Which of 12 crystals with the zinc-blende structure has a volume per atom of 29.1 Å³, within 1.0 Å³? We calculate the volume per atom for one candidate at a time. Each run uses PBE in the unnamed code. We already have the mean atomic mass of each candidate. The table shows these values.

```
candidate  mean atomic mass (u)
WTe                      155.72
HfW                      181.17
AlP                       28.98
LaC                       75.46
BeMo                      52.48
ZnSe                      72.18
WO                        99.92
SrTe                     107.61
CdTe                     120.00
YN                        51.46
EuBi                     180.47
PtS                      113.57
```

Earlier data on crystals with the zinc-blende structure help here. In these, the volume per atom is mostly larger where the mean atomic mass is higher. This tells us which candidate to try. The first candidate is YN. Its volume per atom comes out as 18.4 Å³. Too low. We move to a higher mean atomic mass and choose WO (99.92 u). The result is 14.1 Å³. Here the rule of thumb does not hold. The result for WO went the wrong way. The mean atomic mass is not the only thing that counts. We try further candidates. We are below the target. Next is WTe, with a higher mean atomic mass of 155.72 u. Its result is 28.7 Å³. The tolerance is met. We have found the crystal we were looking for.